**Finding a target Fermi velocity among crystals of space group P3m1 that contain tin**

We look among 9 crystals of space group P3m1 that contain tin for one with a Fermi velocity of 9.829 ×10⁵ m/s, within 0.200 ×10⁵ m/s. The Fermi velocity is calculated with r2SCAN in VASP, one candidate after another.

We begin from the mean nearest-neighbour distance of the candidates, taken from earlier calculations and given in the table that follows.

| candidate | mean nearest-neighbour distance (Å) |
|---|---|
| InNiAuSn | 2.628 |
| V2GeSn | 2.530 |
| CuAg2Sn | 2.740 |
| CuPdSnBi | 2.687 |
| InAuSn | 2.809 |
| CuAgSnBi | 2.711 |
| HfGeSnC | 2.256 |
| CuAuSnSb | 2.696 |
| CuAuSnBi | 2.704 |

Among crystals of space group P3m1 that contain tin, a larger mean nearest-neighbour distance mostly goes with a higher Fermi velocity, as earlier results show. This tells us which candidates to try first.

Our first calculation is for InAuSn, and the result is 11.177 ×10⁵ m/s.

The result lies above the target, and we therefore turn to a crystal with a smaller mean nearest-neighbour distance: CuAgSnBi, whose mean nearest-neighbour distance is 2.711 Å. It gives 8.972 ×10⁵ m/s.

A straight line through the last two results puts the target at a mean nearest-neighbour distance of about 2.749 Å. Of the candidates left, CuAg2Sn comes nearest, at 2.740 Å, and it gives 9.761 ×10⁵ m/s.

Since the result falls within the tolerance, the search ends with this crystal.